Runs with vdW-DF-cx in SIESTA were made to find the biaxial strain in the (100) plane at which Ta2O5 (Cmmm) had a volume per atom of 14.07 Å³, within 0.03 Å³. Only the settings 0, +1.2, +2.4 and +3.6 % were available for the runs.

The search began at 0 %, which gave 13.86 Å³. At this point the result was too low. It is known that stretching a crystal usually gives it more volume. The search therefore moved to +1.2 %, which gave 14.08 Å³. This value was accepted as within the tolerance, which ended the search. By interpolation, 14.07 Å³ exactly would lie at about +1.15 %.